For Al4GaP5 (I-4) we set out to find the thickness of a film with (100) faces at which its electron affinity reaches 4.682 eV, within 0.010 eV, by calculation with r2SCAN in GPAW. Structural relaxation had already been carried out with PBE before these values were calculated. The calculations could only be carried out at 4.4, 8.7, 13.1 and 17.4 Å, so the answer has to be read from these settings.

A first run at 17.4 Å yielded 4.640 eV.
After the first run, made at an extreme of the range, came out too low, the direction of the search was fixed, and the following run at 13.1 Å produced 4.676 eV.
This lies within the tolerance, so the search ended here after two runs.